## Setting the density of SrZn2Sb2 (P-3m1) by varying the biaxial strain in the (0001) plane

The aim is the biaxial strain in the (0001) plane at which SrZn2Sb2 (P-3m1) has a density of 5.564 g/cm³, to within 0.010 g/cm³. Calculations use PET-OMAD-S in UPET. Only the settings 0, +1.5, +3 and +4.5 % are available for calculation, and no values in between can be run.

The first run, at 0 %, gives 5.825 g/cm³. It is known that stretching a crystal usually lowers its density. Because the current value is too high, the next run used +3 % and obtained 5.648 g/cm³. A linear estimate puts the target at roughly +4.4 %, so the next run is at +4.5 %, the closest setting. It gives 5.563 g/cm³. Since the result is within the tolerance, the search ends.

Taken together, the runs form the sequence shown in the table below, from first to last.

| strain (%) | density (g/cm³) |
|---|---|
| 0 | 5.825 |
| 3 | 5.648 |
| 4.5 | 5.563 |